This search concerns Ta2As3P (Cm). We want the strain along [001] under uniaxial stress at which its density is 9.85 g/cm³, within 0.01 g/cm³. All runs use PBEsol in the unnamed code. The available settings are -2, -1, 0, +1 and +2 %. No other values can be used.

The first run is at 0 %. It gives 9.96 g/cm³. The value so far is too high. Since stretching a crystal usually lowers its density, we move to +1 %. It gives 9.90 g/cm³. A straight line through the last two runs reaches the target at about +1.8 %. The nearest available setting is +2 %. It gives 9.85 g/cm³. We are close enough to 9.85 g/cm³ now, so we stop. In total we made three runs.